# The electron affinity across films that contain aluminium: a search for one value

The task: find, among 12 films that contain aluminium, a crystal whose electron affinity is 4.317 eV, within 0.060 eV. Each candidate gets its own HSE06@PBE calculation in GPAW. r2SCAN supplies the relaxed structures on which these calculations rest.

The next table collects the band gap for each candidate, as found in earlier calculations.

| candidate | crystal structure | film | band gap (eV) |
|---|---|---|---|
| AlAgO2(010) | Pna2_1 | 3.4 Å | 3.0 |
| Al4GeO8(001) | C2/m | 15.1 Å | 3.9 |
| Al2GaAsP2(11-20) | P3m1 | 5.9 Å | 1.1 |
| AlGa3As2P2(010) | Cm | 9.8 Å | 1.5 |
| Al2O3(001) | C2/m | 10.9 Å | 4.7 |
| Al2InSb3(11-20) | P3m1 | 8.9 Å | 1.4 |
| InAlSb2(11-20) | P3m1 | 8.9 Å | 1.6 |
| Al2In3As3P2(010) | Cm | 6.2 Å | 1.2 |
| Al5GaSb6(010) | Cm | 19.8 Å | 1.2 |
| Al4GaAs5(010) | Cm | 6.0 Å | 1.0 |
| MgAl2C2(10-11) | P-3m1 | 7.9 Å | 2.2 |
| AlGa2P3(100) | C2 | 11.6 Å | 1.9 |

The choice follows a trend seen in earlier results for films that contain aluminium. Those with a larger band gap mostly have a smaller electron affinity.

1. We start with Al4GeO8(001), whose electron affinity comes out at 3.944 eV.
2. Too low. A smaller band gap should help, so we try AlAgO2(010) (3.0 eV) and get 4.319 eV.

This is the crystal we are looking for, so the search stops here.